The question is which of 10 crystals of space group Cmc2_1 reaches a mean nearest-neighbour distance of 3.225 Å, with a tolerance of 0.030 Å. PBE calculations in CP2K 2026.2 test one candidate at a time.

Already available for each candidate is its mean atomic mass, as follows.

| candidate | mean atomic mass (u) |
|---|---|
| TaAlO4 | 45 |
| La2Ti2O7 | 44 |
| BaCa2Sb2 | 92 |
| Si2P2O | 27 |
| NaGe2N3 | 35 |
| Rb2S3 | 53 |
| LaTaO4 | 64 |
| TaInO4 | 60 |
| LiGe2N3 | 32 |
| ScTaO4 | 48 |

Among crystals of space group Cmc2_1, a higher mean atomic mass mostly goes with a larger mean nearest-neighbour distance, according to earlier results. The choice of candidate follows this. Calculated first, La2Ti2O7 gives a mean nearest-neighbour distance of 1.979 Å. The result is too low. Next is BaCa2Sb2, whose mean atomic mass is higher at 92 u, and it gives 3.230 Å. This crystal meets the target within the tolerance, which ends the search.